At what biaxial strain in the (001) plane is the minimum direct gap of ZrSi2GeO8 (C2/m) equal to 2.75 eV, within 0.01 eV? We answer with LDA runs in FLEUR. The geometries come from an earlier relaxation with another method, r2SCAN. The search is restricted to 0, +0.8, +1.6 and +2.4 %, since no other settings can be run.

The first run, at 0 %, gives 2.88 eV.

Result of the first run: too high, at the end of the range. Hence the search continues on the one remaining side, with +1.6 %, which gives 2.79 eV.

A linear estimate gives about +2.31 %. The nearest setting that can be run is +2.4 %. It gives 2.75 eV.

The result meets the target 2.75 eV within the tolerance, so no further run is needed.